## The biaxial strain in the (0001) plane required for a chosen volume per atom in Y2GaInO6 (P-6m2)

The volume per atom of Y2GaInO6 (P-6m2) depends on the biaxial strain in the (0001) plane. We seek the setting that gives 13.507 Å³, within 0.020 Å³, using calculations with PBEsol in VASP 6.6.1. Calculations are available only at the following settings: 0, +1, +2 and +3 %.

Starting at 0 %, we obtain 13.178 Å³. As the value found so far is too low and stretching a crystal usually gives it more volume, the search continues with +2 %. The result at this setting is 13.398 Å³. From a linear estimate based on the last two runs, the target should be reached at about +3.0 %. The run at +3 %, the nearest possible setting, gives 13.502 Å³. The result therefore meets the target within the tolerance. In total, three runs were needed.

The runs described above are collected in the following table, in the order in which they were carried out.

| strain (%) | volume per atom (Å³) |
|---|---|
| 0 | 13.178 |
| 2 | 13.398 |
| 3 | 13.502 |